Finding the biaxial strain in the (001) plane at which ScAl2GaN4 (Pm) reaches a target band gap

Goal: find the biaxial strain in the (001) plane that gives ScAl2GaN4 (Pm) a band gap of 3.12 eV, to within 0.01 eV. Method: PBE in VASP. The setting is limited to a fixed set. It can take -1.6, -0.8, 0, +0.8 and +1.6 %, and nothing in between.

The first run is at -1.6 %. It gives 3.14 eV.

The first run used the setting at one end of the range, and its value came out too high. Only settings on one side remain, so 0 % is next. It gives 3.08 eV.

A straight line through the last two runs reaches the target at about -1.07 %. The nearest available setting is -0.8 %. It gives 3.11 eV.

This meets the target of 3.12 eV. The search took three runs.